### The biaxial strain in the plane normal to [111] at which BN (zinc blende) has the wanted pressure

The question is which biaxial strain in the plane normal to [111] gives BN (zinc blende) a pressure of 13 GPa, to within 1 GPa. I answered it with r2SCAN calculations in the unnamed code. Runs are only available at -2.5, -2.08, -1.67, -1.25, -0.83 and -0.42 %.

Starting at -2.08 %: 17 GPa. Since stretching a crystal lowers the pressure in it and the value so far is too high, -1.67 % is the next setting to try. It gives 13 GPa. That meets the target of 13 GPa within the tolerance, so no further runs are needed.